Calculations with r2SCAN in the unnamed code determine at which biaxial strain in the (0001) plane the maximum zone-centre phonon frequency without LO shift of Au3Pt2 (R-3m) reaches 165.1 cm⁻¹ within 0.6 cm⁻¹. Calculations are available only at -2, -1, 0, +1 and +2 %.

At 0 %, the first run yields 158.9 cm⁻¹. Too low, but with one run the direction is unknown. A second run at -2 % gives 152.6 cm⁻¹. A straight line through the last two runs reaches the target at about +2.0 %. The nearest available setting, +2 %, gives 164.7 cm⁻¹. This meets the target within tolerance, which ends the search.